The question is which of 15 films with (11-20) faces has a surface energy within 0.06 J/m² of 1.20 J/m². Calculations with PBE in the unnamed code are made for one candidate after another.

Earlier calculations provide the mean nearest-neighbour distance of the candidates. The following table summarises them.

<table>
<tr><th>candidate</th><th>crystal structure</th><th>film</th><th>mean nearest-neighbour distance (Å)</th></tr>
<tr><td>GeC(11-20)</td><td>R-3m</td><td>13.0 Å</td><td>1.75</td></tr>
<tr><td>AlGaIn2P4(11-20)</td><td>P3m1</td><td>4.0 Å</td><td>2.39</td></tr>
<tr><td>Sc2SeC(11-20)</td><td>R3m</td><td>5.7 Å</td><td>2.20</td></tr>
<tr><td>AlGa2In2Sb5(11-20)</td><td>R3m</td><td>4.5 Å</td><td>2.70</td></tr>
<tr><td>TiWCN(11-20)</td><td>P3m1</td><td>4.4 Å</td><td>2.04</td></tr>
<tr><td>In2PN(11-20)</td><td>P3m1</td><td>5.8 Å</td><td>2.24</td></tr>
<tr><td>CoCuSi4(11-20)</td><td>R-3m</td><td>3.9 Å</td><td>2.33</td></tr>
<tr><td>WN(11-20)</td><td>WC type</td><td>10.0 Å</td><td>2.15</td></tr>
<tr><td>LiTaO3(11-20)</td><td>R3c</td><td>5.2 Å</td><td>1.87</td></tr>
<tr><td>MgBe3O4(11-20)</td><td>P3m1</td><td>4.3 Å</td><td>1.62</td></tr>
<tr><td>GaAlP2(11-20)</td><td>R3m</td><td>9.7 Å</td><td>2.36</td></tr>
<tr><td>NaSnP(11-20)</td><td>P6_3mc</td><td>3.9 Å</td><td>2.61</td></tr>
<tr><td>CaTiTeO2(11-20)</td><td>P3m1</td><td>5.5 Å</td><td>2.12</td></tr>
<tr><td>NaCuCl2(11-20)</td><td>P3m1</td><td>6.1 Å</td><td>2.36</td></tr>
<tr><td>CsKPtBr3Cl3(11-20)</td><td>R3m</td><td>15.0 Å</td><td>2.65</td></tr>
</table>

Earlier results for films with (11-20) faces point to a relation between mean nearest-neighbour distance and surface energy. A larger mean nearest-neighbour distance mostly comes with a lower surface energy. The search is guided by this relation.

AlGa2In2Sb5(11-20) is calculated first. The result is 0.32 J/m². Being below the target, this calls for a candidate with a smaller mean nearest-neighbour distance. CoCuSi4(11-20), at 2.33 Å, gives 1.18 J/m². With this result, the target of 1.20 J/m² is met within the tolerance. The crystal sought has thus been found.